At which biaxial strain in the (001) plane does the minimum optical phonon frequency of LuNi2Si2 (I4/mmm) come to 139.19 cm⁻¹, within 0.80 cm⁻¹? Calculations with PET-MAD-S 1.6 in UPET are used to answer this. Calculations are available only at the following settings: -3, -2, -1 and 0 %.

Starting at 0 %, the calculation returns 123.92 cm⁻¹.
The first run used the extreme setting at one end of the available range, and its value was already too low. Only settings on one side of it could therefore raise the value, and the next run used -2 %, which gave 133.67 cm⁻¹.
Linear estimation from the last two runs places the target near -3.1 %. The closest available setting, -3 %, gives 138.95 cm⁻¹.
The deviation from the target is within the tolerance. The search therefore ends.